Among 12 crystals that contain cobalt, a crystal with a maximum atomic spin moment of 0.50 μB, within 0.07 μB, is sought. Calculations with vdW-DF-cx in SIESTA are carried out for one candidate after another. Prior to these calculations, all structures were relaxed with PBE.

Earlier calculations provide the density of states near the Fermi level of every candidate. The values are shown below.

```json
[
  {"candidate": "CoNiPt", "structure": "P2/m", "DOS within 0.2 eV of the Fermi level (states/eV per atom)": 1.2},
  {"candidate": "AlCoCu2", "structure": "Cmmm", "DOS within 0.2 eV of the Fermi level (states/eV per atom)": 0.7},
  {"candidate": "Fe3Co2Ni", "structure": "P-3m1", "DOS within 0.2 eV of the Fermi level (states/eV per atom)": 1.2},
  {"candidate": "ZrHfCo6B", "structure": "P4mm", "DOS within 0.2 eV of the Fermi level (states/eV per atom)": 0.8},
  {"candidate": "Co5NiRu", "structure": "Cm", "DOS within 0.2 eV of the Fermi level (states/eV per atom)": 1.5},
  {"candidate": "Mn3CoSi4", "structure": "R3", "DOS within 0.2 eV of the Fermi level (states/eV per atom)": 0.7},
  {"candidate": "Al5CoNi4", "structure": "P4/m", "DOS within 0.2 eV of the Fermi level (states/eV per atom)": 0.5},
  {"candidate": "Co3Cu2", "structure": "Immm", "DOS within 0.2 eV of the Fermi level (states/eV per atom)": 1.1},
  {"candidate": "CoCu", "structure": "I4_1/amd", "DOS within 0.2 eV of the Fermi level (states/eV per atom)": 1.0},
  {"candidate": "Co2NiRu3", "structure": "P-3m1", "DOS within 0.2 eV of the Fermi level (states/eV per atom)": 1.4},
  {"candidate": "TlCo2S2", "structure": "I4/mmm", "DOS within 0.2 eV of the Fermi level (states/eV per atom)": 0.7},
  {"candidate": "TiAlCoAg", "structure": "P4mm", "DOS within 0.2 eV of the Fermi level (states/eV per atom)": 0.9}
]
```

Earlier results for crystals that contain cobalt show that those with a higher density of states near the Fermi level mostly have a larger maximum atomic spin moment. This was used to guide the choice of candidates. ZrHfCo6B is calculated first. A maximum atomic spin moment of 0.64 μB is obtained. With the result too high, Mn3CoSi4 is taken next, as its density of states near the Fermi level of 0.7 states/eV per atom is lower. It gives 0.49 μB. The target of 0.50 μB is matched within the tolerance by this crystal, and the search was closed after two runs.